The band gap of crystals that contain lanthanum: a targeted search

Among 13 crystals that contain lanthanum, a crystal is sought whose band gap equals 2.827 eV to within 0.100 eV. Candidates are calculated one after the other with r2SCAN in VASP.

The volume per atom of each candidate is known from earlier calculations and is listed below.

```
candidate	volume per atom (Å³)
La3GaBr3 (Pm-3m)	33.008
LaAgSO (P3m1)	22.077
LaLuTaNbO8 (P2)	12.865
La3ScAl4O12 (Im-3m)	10.485
LaGe2BiO6 (R-3m)	18.553
NaLaTi2O6 (I-42m)	11.528
LaTe (rock salt)	34.188
LaIn4Bi3O12 (Pm)	13.882
La2TiGeO7 (Cmc2_1)	12.405
LaPd2P2 (I4/mmm)	17.630
LaTiAlPbO6 (P4/nmm)	11.568
LaTeO (Cmce)	23.740
LaZn (CsCl type)	26.451
```

Among crystals that contain lanthanum, a larger volume per atom has mostly gone with a smaller band gap in earlier results, and the search makes use of this.

Starting with LaAgSO, the calculation gives a band gap of 0.314 eV. This is too low, so a crystal with a smaller volume per atom is taken next: La3ScAl4O12, whose volume per atom is 10.485 Å³. It gives 2.796 eV. This crystal is therefore the one sought, and the search ends.